The aim here is to find the share of S replaced by Se that gives SnS (Cmc2_1) a volume per atom of 25.375 Å³, within 0.100 Å³. I ran the calculations with r2SCAN+rVV10 in VASP 6.6.1. The available settings are 0, 25, 62.5, 87.5 and 100 %. No runs are possible between or beyond these values.

The first run, at 0 %, gave 24.676 Å³. My first run used a setting at one end of the available range, and its value was already too low. That left only the settings on one side, so I ran 25 % next, which gave 25.372 Å³. Since this lies within the tolerance, no further runs were needed. The search took two runs in total.